**Search for a target effective electron mass among crystals that contain sulfur**

The aim is to find which of 11 crystals that contain sulfur has an effective electron mass of 0.581 mₑ, within 0.020 mₑ. The effective electron mass is calculated with rev-vdW-DF2 in VASP, one candidate at a time. The following table summarizes the minimum direct gap of the candidates, as obtained in earlier calculations.

```
candidate            minimum direct gap (eV)
SI2 (rutile)                           0.966
Mg2In2Te2S3 (P-3m1)                    1.259
WMo3S8 (P-6m2)                         1.536
H2SO4 (P2_12_12_1)                     6.111
Hf3Se5S (R3)                           1.199
Mo4TeS7 (R3m)                          1.443
ZrSnS4 (P-3m1)                         1.487
Zr2HfSe3S3 (P3m1)                      1.171
W4SeS7 (P3m1)                          1.339
Pb8Te3Se4S (Pm)                        0.325
Ga4In4Se7S (Pm)                        0.367
```

Earlier results for crystals that contain sulfur show that those with a larger minimum direct gap mostly have a larger effective electron mass. This guides the choice of candidates. The first candidate is Zr2HfSe3S3, whose effective electron mass comes out as 0.525 mₑ. The value falls short of the target. The next choice is WMo3S8, which has a larger minimum direct gap of 1.536 eV, and the calculation gives 0.621 mₑ. From the last two results, a linear estimate puts the target at a minimum direct gap of about 1.384 eV. The best match among the remaining candidates is W4SeS7, with 1.339 eV. It gives 0.578 mₑ. That result is within the tolerance, so this is the crystal that was sought.